The aim is to find, among 10 crystals of space group P4/mmm, one with a bulk modulus of 100.13 GPa ± 5.00 GPa. Candidates are calculated one by one with SevenNet-0 in SevenNet 0.13.0. Earlier calculations provide the volume per atom for all candidates. They are listed here.

```
candidate	volume per atom (Å³)
Sc2AlGaN4	10.44
Al2CoCu	12.59
TiNbCo6	11.87
Ba2HfNbO6	14.60
ZrHfCd2O6	14.04
LaLuGa2O6	11.49
In2SbP	24.96
Ca3MgO4	13.18
Mn6AlGaC2	11.09
MgZnS2	17.31
```

The choice is guided by earlier results for crystals of space group P4/mmm. In these, the bulk modulus is mostly lower where the volume per atom is larger.

1. We start with TiNbCo6, which gives 190.07 GPa.
2. This is too high. A crystal with a larger volume per atom is next: MgZnS2, with 17.31 Å³. It gives 75.07 GPa.
3. The linear estimate for the volume per atom is about 16.12 Å³. Ba2HfNbO6 comes closest among the remaining candidates, at 14.60 Å³. Result: 153.78 GPa.

Result: none found. The search rule and the data collected place the volume per atom of the wanted crystal between 14.60 Å³ and 17.31 Å³. Every candidate not yet tried lies outside this range. The closest value was MgZnS2's, at 75.07 GPa.